Crystals with the wurtzite structure with a desired maximum zone-centre phonon frequency without LO shift

PET-OMAD-S calculations in UPET, one candidate at a time, are used to find which of 13 crystals with the wurtzite structure reaches a maximum zone-centre phonon frequency without LO shift of 265.5 cm⁻¹ within 20.0 cm⁻¹.

Already known for all candidates is the mean atomic mass, shown below.

| candidate | mean atomic mass (u) |
|---|---|
| BAs | 42.9 |
| InN | 64.4 |
| InAs | 94.9 |
| NiSe | 68.8 |
| GaAs | 72.3 |
| CuI | 95.2 |
| LiI | 66.9 |
| GaP | 50.3 |
| BP | 20.9 |
| BeS | 20.5 |
| SnC | 65.4 |
| CdTe | 120.0 |
| CuSe | 71.3 |

The choice is guided by earlier results for crystals with the wurtzite structure: those with a higher mean atomic mass mostly have a lower maximum zone-centre phonon frequency without LO shift.

SnC is tried first, with a maximum zone-centre phonon frequency without LO shift of 631.5 cm⁻¹. To lower the result, the next candidate has a higher mean atomic mass: CdTe at 120.0 u, yielding 144.5 cm⁻¹. A straight line through the last two results puts the target at a mean atomic mass of about 106.4 u. Of the remaining candidates, CuI (95.2 u) comes nearest and gives 156.4 cm⁻¹. This is too low, so a crystal with a lower mean atomic mass follows: GaAs (72.3 u), giving 254.4 cm⁻¹. This crystal is the one sought, and the search ends.